The search runs over 10 crystals of space group Pm-3n. The target shortest interatomic distance is 2.498 Å, within 0.030 Å. One candidate at a time gets a PBE calculation in the unnamed code. The mean atomic mass is available for all candidates. Here are the values:

```
candidate,mean atomic mass (u)
GaAs,72.32
SiC,20.05
AlN,20.49
InP,72.90
Mo3Si,78.98
Ge,72.63
SrB3C3,22.30
V3Si,45.23
GaN,41.87
ZnO,40.69
```

Among crystals of space group Pm-3n, earlier results link the two properties. A higher mean atomic mass mostly comes with a larger shortest interatomic distance. That guides the next choice.

1. First up is InP, which gives 2.593 Å.
2. Too high. We move to GaAs, whose mean atomic mass is lower at 72.32 u. That gives 2.506 Å.

This meets 2.498 Å within the tolerance. So the search has found its crystal.